What pressure gives BeO (wurtzite) the wanted volume per atom

Target for BeO (wurtzite): a volume per atom of 6.885 Å³, within 0.030 Å³. I vary the pressure and calculate each setting with PET-OMat-S in UPET 0.3.1. I can only run the calculations at 0, 5, 10 and 20 GPa.

First run at 0 GPa: 7.064 Å³. The value so far is too high. Since pressure lowers the volume per atom, I moved to 5 GPa, which gives 6.896 Å³. Close enough to 6.885 Å³. I stop the search after two runs.